Here is the search for a density of states near the Fermi level of 0.189 states/eV per atom, within 0.040 states/eV per atom, among 12 crystals of the WC type. Each candidate was calculated in turn with WC in Quantum ESPRESSO. For guidance I had the mean atomic mass of all candidates already, as in this table.

| candidate | mean atomic mass (u) |
|---|---|
| MoP | 63.5 |
| MoC | 54.0 |
| MgHf | 101.4 |
| NbN | 53.5 |
| WP | 107.4 |
| MoSb | 108.9 |
| ZrHf | 134.9 |
| MoN | 55.0 |
| WN | 98.9 |
| PtMo | 145.5 |
| HfV | 114.7 |
| LuHf | 176.7 |

The guide here was a trend from earlier results for crystals of the WC type, in which a higher mean atomic mass mostly comes with a higher density of states near the Fermi level.

Starting with WN, I got a density of states near the Fermi level of 0.508 states/eV per atom.

Since the result was too high, I moved to a crystal with a lower mean atomic mass, MoP (63.5 u), and got 0.389 states/eV per atom.

To bring the value down, I chose NbN, with a lower mean atomic mass of 53.5 u, and it gave 0.125 states/eV per atom.

A linear estimate from the last two results gives a mean atomic mass of about 55.9 u. The nearest candidate still left was MoN (55.0 u), which gave 0.534 states/eV per atom.

That is too high, so the next candidate needed a lower mean atomic mass: MoC, with 54.0 u. It gave 0.213 states/eV per atom.

That puts it within the tolerance, so I stopped the search with this crystal.